# Share of Te replaced by S as a route to a target formation energy in WMoTe3Se (P3m1)

Which share of Te replaced by S gives WMoTe3Se (P3m1) a formation energy of −0.22 eV/atom, within 0.03 eV/atom, is determined here by calculations with rev-vdW-DF2 in Quantum ESPRESSO. Runs could be performed at 0, 33.3, 66.7 and 100 % and at no other settings.

To begin with, a run at 66.7 % gives −0.65 eV/atom. A second run at 0 % is needed, because the value is too low and one run does not reveal which way to move. It gives −0.23 eV/atom. That result is within the tolerance, and no further runs were needed.